Which biaxial strain in the (0001) plane yields a volume per atom of 21.7 Å³ (within 0.1 Å³) for ZrHf (WC type)? We answer with PET-OMAD-S calculations in UPET 0.3.1. Runs are possible at -4.5, -3, -1.5 and 0 %, and at no other setting.

At -3 %, the first calculation yields 21.3 Å³. The current result is too low. We use the fact that stretching a crystal usually gives it more volume and choose -1.5 % as the next setting. This run gives 21.7 Å³. We accept this result, since it falls within the tolerance around the target 21.7 Å³. The search ends after two runs.